Which of 13 crystals of space group Cm reaches an effective electron mass of 0.17 mₑ, within 0.01 mₑ? To answer this, I computed the effective electron mass of one candidate at a time with r2SCAN in VASP 6.6.1.

Earlier calculations provide the band gap for each of the candidates. These values are collected in the table below.

| candidate | band gap (eV) |
|---|---|
| Zn2Pb3Se2S3 | 1.5 |
| Cd2HgSeS2 | 0.7 |
| Zn2Cd3HgTe6 | 0.8 |
| Al3In2Sb2P3 | 1.3 |
| Mg2SeS | 3.6 |
| AlGaIn2P4 | 1.7 |
| ZnBeHgTe3 | 1.3 |
| Mg5HgTe6 | 2.1 |
| ScAl2InSe6 | 1.3 |
| Mg3ZnCd2Se3S3 | 2.3 |
| Al3GaO6 | 4.5 |
| Ge3Sb2Te3SeS2 | 0.5 |
| Al2GaIn2Sb5 | 0.7 |

For crystals of space group Cm, previous results indicate that the effective electron mass is mostly larger when the band gap is larger. This guided my selection.

1. I started the search with ScAl2InSe6, whose effective electron mass came out as 0.26 mₑ.
2. The result lies above the target, which calls for a smaller band gap. I took Ge3Sb2Te3SeS2, at 0.5 eV, and its calculation gave 0.17 mₑ.

The crystal thus meets the criterion, and the search was complete after two runs.